We have 12 crystals of space group R3m and want one whose maximum zone-centre phonon frequency without LO shift is 639.67 cm⁻¹, plus or minus 20.00 cm⁻¹. One candidate at a time, we calculate it with SevenNet-0 in SevenNet. The table gives the mean atomic mass for each candidate, which we have already.

| candidate | mean atomic mass (u) |
|---|---|
| InB3Sb2P2 | 56.59 |
| KNbSe3 | 73.78 |
| Ga5SbP2N2 | 56.03 |
| In5SbAs2P2 | 90.77 |
| ZnAlInO4 | 38.74 |
| Zn2Al2CdO6 | 35.74 |
| HgPbTeSe | 153.59 |
| AlAgSeO | 57.46 |
| Co3Ni3Pd | 65.61 |
| CuSbSO | 58.34 |
| In5SbP2N2 | 78.58 |
| Al5SbP2N2 | 34.66 |

The choice is guided by earlier results for crystals of space group R3m, in which a higher mean atomic mass mostly came with a lower maximum zone-centre phonon frequency without LO shift. So we try Co3Ni3Pd first, and the maximum zone-centre phonon frequency without LO shift is 289.00 cm⁻¹. We're under the target, so the next candidate should have a lower mean atomic mass. Al5SbP2N2 has 34.66 u, and it comes out at 638.32 cm⁻¹. That meets the target of 639.67 cm⁻¹ within the tolerance, so this crystal is the answer. The search took two runs.